Goal: the biaxial strain in the (001) plane at which WMoSe2S2 (Pm) has a density of 7.629 g/cm³, within 0.020 g/cm³. Calculations with GFN1-xTB in tblite 0.8.0. Choice of setting is restricted to -1, 0, +1 and +2 %.

Start at −1 %, giving 7.752 g/cm³. The value is too high. Since stretching a crystal usually lowers its density, the next setting is +1 %, which gives 7.489 g/cm³.

A straight line through the last two results points to about −0.1 %. 0 % is the nearest setting and gives 7.618 g/cm³. This lies within tolerance. No further runs are needed.